The aim is to find the share of Si replaced by Pb at which the lattice parameter a of SiSn (Cm) reaches 14.50 Å, within 0.09 Å, using PBEsol calculations in VASP. At present, the calculations can be carried out at 0, 25, 50, 75 and 100 % only.

A first run at 100 % comes out at 15.76 Å. Starting from an end setting gave a result that is too high. The search therefore proceeds in the one direction left open, to 75 %, where the result is 15.37 Å. Next, 25 % is chosen as the setting nearest to 19 %, where a straight line through the last two runs meets the target. It gives 14.48 Å. With this result inside the tolerance, no further runs are needed.